This search determines the pressure that brings the lattice parameter a of HfAlWC (P-6m2) to 3.066 Å, within 0.002 Å. Calculations use PBEsol and are performed in VASP. Runs are available only at the following settings: 0, 2, 4 and 8 GPa.

Run 1, at 0 GPa: 3.106 Å. The current result is too high. It is known that pressure usually shortens the lattice parameters. Accordingly, 4 GPa is chosen next. Result: 3.085 Å.

From a linear estimate the target lies at about 7.6 GPa. At 8 GPa, the nearest available setting, the value is 3.065 Å. The tolerance is met. No further runs are made.